Target: a lattice parameter c of 4.8086 Å for BaSnSO2 (P4/mmm), within 0.0080 Å. The setting varied is pressure, and each run uses PET-MAD-S 1.6 in UPET. Calculations are restricted to 0, 2.5, 5 and 10 GPa, with no values in between.

At 0 GPa, the first result is 4.9810 Å.

With the result too high and given that pressure usually shortens the lattice parameters, the search moves to 5 GPa: 4.8863 Å.

Drawing a straight line through the last two results gives about 9.1 GPa, so the next run is at 10 GPa, the nearest setting. It gives 4.8140 Å.

That is close enough to 4.8086 Å, and the search finishes here.